Search among crystals of space group Amm2 for a specified formation energy

Target: a formation energy of −0.5058 eV/atom, within 0.0900 eV/atom, among 12 crystals of space group Amm2. Each candidate is calculated in turn with r2SCAN in the unnamed plane-wave code. Earlier calculations give the mean nearest-neighbour distance for every candidate, as listed below.

<table>
<tr><th>candidate</th><th>mean nearest-neighbour distance (Å)</th></tr>
<tr><td>AlGa3SbAsP2</td><td>2.4161</td></tr>
<tr><td>TaNb2BiO10</td><td>1.8871</td></tr>
<tr><td>Na12CuAgAu2O8</td><td>2.1194</td></tr>
<tr><td>ZrSiGe2O8</td><td>1.8528</td></tr>
<tr><td>ScZrGa2Ge2</td><td>2.7919</td></tr>
<tr><td>Ba2NbPbO6</td><td>2.1372</td></tr>
<tr><td>K4Na4ICl3O2</td><td>2.4680</td></tr>
<tr><td>Pb4Bi2PN</td><td>2.7904</td></tr>
<tr><td>ThLa2Cd3Ir3</td><td>2.8913</td></tr>
<tr><td>Ta5V3N8</td><td>2.1412</td></tr>
<tr><td>CaTi2PbTeO5</td><td>2.0398</td></tr>
<tr><td>Hf2SnPbO6</td><td>2.0706</td></tr>
</table>

Guided by earlier results for crystals of space group Amm2, where a larger mean nearest-neighbour distance mostly came with a higher formation energy, the search picks candidates accordingly.

TaNb2BiO10 was calculated first and gives −2.2752 eV/atom.

Next, AlGa3SbAsP2, picked for its larger mean nearest-neighbour distance of 2.4161 Å because the last value was too low. It returns −0.4450 eV/atom.

This is the crystal the search was looking for, so it ends here.